### Which biaxial strain in the (110) plane yields the wanted maximum zone-centre phonon frequency without LO shift in KNbO3 (cubic perovskite)

At what biaxial strain in the (110) plane does the maximum zone-centre phonon frequency without LO shift of KNbO3 (cubic perovskite) reach 505 cm⁻¹, within 3 cm⁻¹? Calculations with PBE in Quantum ESPRESSO answer this. The choice of setting is limited to -2.25, -1.5, -0.75 and 0 %.

We start at 0 % and get 468 cm⁻¹. The value from the first run is too low. That run used an extreme setting, so every remaining setting lies on one side. We try -1.5 % next and get 504 cm⁻¹. The target is 505 cm⁻¹, and this result lies within the tolerance. We stop here.